# What strain along [110] under uniaxial stress gives BaBrF (P4/nmm) the wanted band gap

I want the strain along [110] under uniaxial stress at which BaBrF (P4/nmm) has a band gap of 6.063 eV, to within 0.007 eV. The runs are HSE06 calculations in VASP 6.6.1. I did not relax the structures with the method used for these numbers. They were relaxed with PBEsol first. My calculations are restricted to -2.4, -1.2, 0, +1.2 and +2.4 %, so the answer has to come from those runs.

Run 1, at 0 %, gives 6.041 eV. The value is below the target, but one point is not enough to know which way to go. At −2.4 % I get 5.946 eV. Moving this way makes it worse, so the next run is at +2.4 % instead. Result: 6.095 eV. Taking the last two points as a straight line puts the target at roughly +1.4 %, so I go to +1.2 %, the nearest setting. It gives 6.067 eV. That is inside the tolerance, and I need no further runs.